Using PET-OMat-S in UPET, candidates from 11 crystals of space group P2/m are calculated one after another until one has a volume per atom of 15.831 Å³, within 0.600 Å³.

Known mean atomic masses of the candidates:

| candidate | mean atomic mass (u) |
|---|---|
| Nb6P5C | 60 |
| Pb3SeS2 | 127 |
| ZnSnPb6Te8 | 153 |
| Al5Ni2Ru3 | 56 |
| GeSnPb2Cl8 | 74 |
| AlCo2Ag3 | 78 |
| NbMo3O8 | 42 |
| YScGaInN4 | 47 |
| CoOsSb4 | 123 |
| HfW2N3 | 98 |
| Y4Sc3AlN8 | 39 |

Among crystals of space group P2/m, a higher mean atomic mass has mostly gone with a larger volume per atom in earlier results, and the choice follows this.

Calculated first, Pb3SeS2 has a volume per atom of 28.075 Å³.

Above the target. A lower mean atomic mass is tried with Nb6P5C (60 u), which gives 15.770 Å³.

With this result the search is complete: this crystal meets 15.831 Å³.